## A target mean nearest-neighbour distance among crystals with the zinc-blende structure

Among 13 crystals with the zinc-blende structure, we look for one with a mean nearest-neighbour distance of 2.74 Å ± 0.04 Å. Candidates are calculated one by one with PET-MAD-S 1.6 in UPET 0.3.1. Known beforehand is the mean atomic mass of every candidate:

| candidate | mean atomic mass (u) |
|---|---|
| GaBi | 139.35 |
| MoC | 53.98 |
| CsCl | 84.18 |
| CdTe | 120.00 |
| PbS | 119.63 |
| BN | 12.41 |
| TiSi | 37.98 |
| GeS | 52.34 |
| AgS | 69.97 |
| PbTe | 167.40 |
| YP | 59.94 |
| AlP | 28.98 |
| SnS | 75.38 |

The choice uses a trend from earlier results for crystals with the zinc-blende structure: where the mean atomic mass is higher, the mean nearest-neighbour distance is mostly larger.

1. MoC is calculated first and gives 2.03 Å.
2. The value falls short of the target, so the choice moves to a higher mean atomic mass. PbS (119.63 u) gives 2.86 Å.
3. The value exceeds the target, so the choice moves to a lower mean atomic mass. CsCl (84.18 u) gives 3.34 Å.
4. Against the rule of thumb, the result for CsCl lies further from the target. Mean atomic mass alone does not decide the outcome, and the search goes on. Since the value is too high, the next candidate has a lower mean atomic mass: YP, with 59.94 u. Result: 2.72 Å.

With 2.72 Å, YP meets the target. The search took four runs.